### Finding a crystal with a chosen Drude plasma energy among crystals of the Cu3Au type

There are 13 crystals of the Cu3Au type to choose from. We look for one with a Drude plasma energy of 6.869 eV, within 0.070 eV. The Drude plasma energy is calculated with PBEsol in VASP, one candidate at a time.

Earlier calculations give the Fermi velocity of every candidate. These values are listed below.

```
candidate	mean Fermi velocity (×10⁵ m/s)
Ni3Pd	2.60
Li3Si	6.56
Ta3Ag	3.79
YTl3	7.34
AgW3	6.31
ScGa3	6.88
NbIr3	6.10
FeCu3	1.32
Al3Ag	12.89
HfRh3	4.35
Co3Pd	3.20
VPd3	2.26
BaBi3	8.26
```

We know something about crystals of the Cu3Au type from earlier results. Their Fermi velocity and Drude plasma energy mostly rise together. So a candidate with a higher Fermi velocity likely has a higher Drude plasma energy. First comes FeCu3. The calculated Drude plasma energy is 5.173 eV. The result is below the target. The next candidate should have a higher Fermi velocity. We take HfRh3, whose Fermi velocity is 4.35 ×10⁵ m/s. It gives 6.121 eV. Draw a straight line through the last two points. It meets the target at a Fermi velocity of about 6.74 ×10⁵ m/s. We take ScGa3, with 6.88 ×10⁵ m/s, which gives 7.010 eV. The last two results give a linear estimate. The target should lie at a Fermi velocity of about 6.48 ×10⁵ m/s. Among those left, Li3Si is closest at 6.56 ×10⁵ m/s. It yields 6.913 eV. This crystal meets the tolerance. The search ends after four runs.